## Finding the biaxial strain in the (010) plane that gives ScAl2GaN4 (Pm) a chosen mean nearest-neighbour distance

Let me now determine at which biaxial strain in the (010) plane the mean nearest-neighbour distance of ScAl2GaN4 (Pm) equals 1.9281 Å to within 0.0020 Å. I calculate it with r2SCAN, running the unnamed code. The runs I have available cover 0, +1.5, +3 and +4.5 % and nothing in between.

My first calculation is at 0 %. It gives 1.9160 Å. The value so far is too low. Since stretching a crystal usually moves its atoms apart, I move to +1.5 %, which gives 1.9287 Å. At +1.5 %, with 1.9287 Å, the target of 1.9281 Å is met after two runs. For exactly 1.9281 Å, interpolation between the runs gives about +1.43 %.